For Si2Ge3Sn3 (P3m1), the pressure is sought at which the volume per atom equals 27.307 Å³, within 0.100 Å³. Calculations with PBE, carried out in GPAW, provide the answer. Only the settings 0, 1.5, 3 and 6 GPa are accessible to calculation.

The search begins at 1.5 GPa, where the value obtained is 26.546 Å³. The next run uses 0 GPa and gives 27.296 Å³. This setting was chosen because the value so far was too low, and pressure lowers the volume per atom. The result is thus close enough to the target, and the search is complete after two runs.